**Finding the biaxial strain in the (100) plane that gives TiSnS4 (Cm) a chosen mean nearest-neighbour distance**

We want the biaxial strain in the (100) plane that brings the mean nearest-neighbour distance of TiSnS4 (Cm) to 2.443 Å, to within 0.001 Å. Calculations with PBE+D3(BJ) in VASP are used to find it. Runs are limited to -3, -2, -1 and 0 %, and no other setting can be chosen.

The first run, at 0 %, gives 2.463 Å.

The next run uses -2 %. It was chosen because the value so far is too high and because stretching a crystal usually moves its atoms apart. The result is 2.450 Å.

From a straight line through the last two points, the target should lie near -3.1 %. The nearest setting we can use is -3 %, and it gives 2.443 Å.

With that, the target is reached within the tolerance and the workflow stops.